### Searching over biaxial strain in the (0001) plane for a target in-plane stress in ScGaIn2O6 (R3)

For ScGaIn2O6 (R3), we look for the biaxial strain in the (0001) plane that gives an in-plane stress of -5.3 GPa (within 1.0 GPa). Calculations with MACE-MPA-0 in MACE will tell us. The available settings are -3, -1.5, +1.5 and +3 %. No values in between can be computed here.

We start at -3 %. The result is -10.7 GPa. We are too low at the moment. Recall that more stretching needs more tensile stress. This points us to +1.5 %, which gives 4.8 GPa. Draw a straight line through the last two runs. It reaches the target at about -1.4 %. The nearest available setting is -1.5 %. It gives -5.2 GPa. The result lies within the tolerance. The search is over after three runs.